## Which biaxial strain in the (001) plane gives Ba2CaTi3O9 (Amm2) the mean nearest-neighbour distance we want

At what biaxial strain in the (001) plane does the mean nearest-neighbour distance of Ba2CaTi3O9 (Amm2) come to 2.0427 Å (within 0.0006 Å)? To find out, we ran PBE calculations in Quantum ESPRESSO 7.5. Only a fixed set of settings is available for runs, namely -1.5, -0.75, 0, +0.75 and +1.5 %.

Starting at 0 %, we get 2.0390 Å. Running +0.75 % next gives 2.0416 Å. The choice of side comes from the fact that stretching a crystal usually moves its atoms apart, and the value before it was too low. Going further in the same direction, the run at +1.5 % gives 2.0431 Å. That lands within the tolerance, so we are done after three runs. Interpolated between the runs, exactly 2.0427 Å falls at about +1.300 %.

Below is the complete run log for this search, in the order the runs were made.

\begin{tabular}{lr}
\hline
strain (\%) & mean nearest-neighbour distance (Å) \\
\hline
0 & 2.0390 \\
0.75 & 2.0416 \\
1.5 & 2.0431 \\
\hline
\end{tabular}